Which of 10 crystals that contain indium has a band gap of 0.43 eV, within 0.09 eV? We calculated the band gap for one candidate at a time with PBE in CP2K. Relaxation of the structures had been done with PBEsol ahead of these runs. The mean atomic mass is already known for each candidate:

| candidate | structure | mean atomic mass (u) |
|---|---|---|
| AlGaIn6N8 | P3m1 | 56.11 |
| InSn | C2/m | 116.76 |
| ScIn3N4 | Pm | 55.68 |
| LuGa2InO6 | R3 | 52.52 |
| Sr2InSbS6 | Pmm2 | 60.42 |
| Sc4InN5 | R-3m | 36.47 |
| Cs2InTlF6 | Fm-3m | 69.90 |
| In3Ag2 | P-3m1 | 112.04 |
| In5SbAs2P2 | I-4m2 | 90.77 |
| In3Ni6CuAu2 | Pmm2 | 96.18 |

For crystals that contain indium, earlier results show that a higher mean atomic mass mostly goes with a smaller band gap. The choice of candidate follows this.

1. Starting with LuGa2InO6, we obtain 2.31 eV.
2. That is too high, so next is a crystal with a higher mean atomic mass: In5SbAs2P2, at 90.77 u. It gives 0.00 eV.
3. Too low. A lower mean atomic mass should help, so Sr2InSbS6 (60.42 u) comes next, giving 0.00 eV.
4. Below the target, hence a lower mean atomic mass: ScIn3N4, with 55.68 u, gives 0.78 eV.
5. The value is too high, so the next candidate, AlGaIn6N8, has a higher mean atomic mass (56.11 u). It yields 0.37 eV.

That identifies the crystal sought, and no further candidates are needed.